## Tuning the band gap of Sc4AlIn2N7 (R3m) through the strain along [0001] under uniaxial stress

At which strain along [0001] under uniaxial stress does the band gap of Sc4AlIn2N7 (R3m) reach 1.013 eV, to within 0.006 eV? Calculations with PBE in Quantum ESPRESSO 7.5 answer the question. The available runs cover -1.5, -0.75, 0, +0.75 and +1.5 % and nothing in between.

We start at -0.75 % and obtain 1.042 eV. The value is above the target. One point gives no direction, so we try +0.75 % next and get 0.966 eV. Treating the change between the last two runs as linear, we expect the target near -0.18 %. The run at 0 %, the nearest available, gives 1.010 eV. This result falls inside the tolerance, and the search stops here.